**Screening crystals of space group Amm2 that contain sulfur for a target volume per atom**

Search among 11 crystals of space group Amm2 that contain sulfur for a volume per atom of 30.54 Å³ (tolerance 0.60 Å³). Each candidate run separately, SevenNet-l3i5 in SevenNet 0.13.0.

Listed below: candidates and mean atomic mass (known beforehand).

| candidate | mean atomic mass (u) |
|---|---|
| ZnCdHg2S4 | 88.4 |
| MgCdS2O8 | 27.4 |
| CaTi2PbSO5 | 45.5 |
| Ba2Zr2Se5S | 88.4 |
| Ca2Zr2Se5S | 69.0 |
| CaCdS2O8 | 28.7 |
| Zr2Pb2Se5S | 102.4 |
| TiPbSO2 | 63.8 |
| Na4SeS | 33.8 |
| SrCdS2O8 | 32.7 |
| AlWSeS3 | 64.3 |

Previous results for crystals of space group Amm2 that contain sulfur: higher mean atomic mass, mostly larger volume per atom. Used to order the candidates.

1. First candidate: CaTi2PbSO5. Volume per atom: 15.15 Å³.
2. To bring the result up, Zr2Pb2Se5S is calculated next, with a higher mean atomic mass of 102.4 u. It gives 30.50 Å³.

Accepted as the crystal looked for. Total: two runs.